# Progress on adjusting share of P replaced by As to bring the mean nearest-neighbour distance of CaAgP (P-62m) to a target value

Using r2SCAN in the unnamed code, we search for the share of P replaced by As that brings the mean nearest-neighbour distance of CaAgP (P-62m) to 2.775 Å, accepting any result within 0.004 Å. The available settings are 0, 33.3, 66.7 and 100 %, and any answer must come from this list.

At 66.7 %, the starting point, the result is 2.790 Å. The value is above the target. With only one point we cannot yet see the direction, so the next run was at 100 %, giving 2.830 Å.

The direction was wrong. On the other side, at 33.3 %, the result is 2.776 Å. That result falls inside the tolerance, and the search ends after three runs.